For SiC (wurtzite), the share of C replaced by Ge is varied until the volume per atom is 13.6 Å³ within 0.6 Å³. All runs use PBE in VASP. The available settings are limited to 0, 25, 50, 75 and 100 %.

Starting at 0 % gives 10.5 Å³. Run one, at the limit of the range, gave too low a value, which leaves the settings on one side. Of these, 25 % is next and yields 13.6 Å³. That is close enough to the target, so the search stops here.